To find the biaxial strain in the plane normal to [001] at which NaF (rock salt) attains a band gap of 6.09 eV, within 0.01 eV, we performed a series of PBE calculations with the unnamed plane-wave code. Since runs are possible only at 0, +0.7, +0.94 and +1.36 %, the answer is restricted to these values.

An initial calculation at +1.36 % yields 5.98 eV. With the first run at the edge of the range giving too low a value, the search could continue in one direction only, and the run at +0.94 % then gave 6.01 eV. The straight line defined by the last two results crosses the target at approximately −0.18 %, so the next run was made at 0 %, the nearest available setting. It yields 6.09 eV. This is close enough to the target of 6.09 eV to fall within the tolerance, which ended the search.